Finding a wanted electron affinity among films that contain antimony

Which of 11 films that contain antimony reaches an electron affinity of 4.13 eV, within 0.05 eV? r2SCAN calculations in VASP test one candidate at a time. Earlier calculations give the band gap of each candidate:

```
candidate	crystal structure	film	band gap (eV)
NaCdSb(010)	Pnma	4.7 Å	0.9
InAlSb2(11-20)	P3m1	8.9 Å	1.3
Al5SbAs3P(11-20)	R3m	6.1 Å	0.4
AlSb(11-20)	wurtzite	4.4 Å	1.8
Al2InSb3(010)	Imm2	6.7 Å	0.2
Ga2SbAs(11-20)	P3m1	6.2 Å	0.7
KAgSb2S4(100)	C2	17.1 Å	1.5
AlGaSbAs(11-20)	P3m1	8.4 Å	1.3
In6SbAs2P3(10-10)	P31m	19.5 Å	0.8
Al4GaSb4As(010)	Cm	4.3 Å	1.8
Al2SbP(11-20)	R3m	8.3 Å	1.2
```

Among films that contain antimony, those whose band gap is larger have mostly shown a smaller electron affinity in earlier results. The search uses this as a guide. Starting with InAlSb2(11-20), the calculated electron affinity is 3.83 eV. To go up, the next choice is NaCdSb(010), whose band gap of 0.9 eV is smaller. It gives 3.05 eV. NaCdSb(010) breaks the rule of thumb and moves away from the target. Since band gap is not all that counts, the search goes on. Since the result falls short of the target, the next candidate is chosen with a smaller band gap. This is Al2InSb3(010), with a band gap of 0.2 eV, and its calculation yields 4.77 eV. From the last two results, a straight line points to a band gap near 0.5 eV. Al5SbAs3P(11-20) is nearest among those left, with 0.4 eV, and gives 4.97 eV. Against the rule of thumb, Al5SbAs3P(11-20) lands further from the target. The band gap alone does not decide the result, and the search continues. To come down, the next choice is In6SbAs2P3(10-10), whose band gap of 0.8 eV is larger. It gives 4.16 eV. The result meets the target of 4.13 eV, which ends the search with this crystal.